**The maximum zone-centre phonon frequency without LO shift across crystals that contain zinc and the search for a desired value**

To identify, among 11 crystals that contain zinc, a crystal with a maximum zone-centre phonon frequency without LO shift of 263.8 cm⁻¹ to within 5.0 cm⁻¹, CHGNet 0.3.0+D3(BJ) calculations in the chgnet package are carried out for one candidate after another. For each candidate, the mean atomic mass is available beforehand, as shown below.

| candidate | structure | mean atomic mass (u) |
|---|---|---|
| CdZnS2 | P3m1 | 60.5 |
| ZnHgSeS | P3m1 | 94.3 |
| ZnCdSeS | P3m1 | 72.2 |
| Zn2SeS | P3m1 | 60.4 |
| ZnCu2GeSe4 | I-42m | 72.6 |
| ZnCdTe2 | P3m1 | 108.2 |
| MgZnSeS | P3m1 | 50.2 |
| ZnCdSe2 | P3m1 | 83.9 |
| ZnTe | P6_3mc | 96.5 |
| ZnS | wurtzite | 48.7 |
| Zn2SeS | P-4m2 | 60.4 |

The choice is guided by earlier results for crystals that contain zinc, in which the maximum zone-centre phonon frequency without LO shift is mostly lower where the mean atomic mass is higher. We begin with CdZnS2, which gives 291.7 cm⁻¹. The next candidate, ZnCdSeS, has a higher mean atomic mass, namely 72.2 u, since the last result was too high. Its value is 261.7 cm⁻¹. The target of 263.8 cm⁻¹ is matched to within the tolerance, and the search among the crystals stops here.